The task is to find the pressure that gives La2MnAlO6 (P4/mmm) a lattice parameter c of 7.8042 Å. The result may differ from the target by 0.0100 Å. Each run uses PET-OMat-S in UPET. The only settings that can be computed are 0, 2.5, 5 and 10 GPa.

The first run is at 5 GPa. It gives 7.6406 Å. The last value was too low. It is known that pressure usually shortens the lattice parameters. We therefore try 2.5 GPa. With this setting the result is 7.7203 Å. The last two runs define a straight line. That line meets the target at about −0.1 GPa. The next run is at the nearest available setting, 0 GPa, and gives 7.8067 Å. The result lies within the tolerance. The search took three runs in total.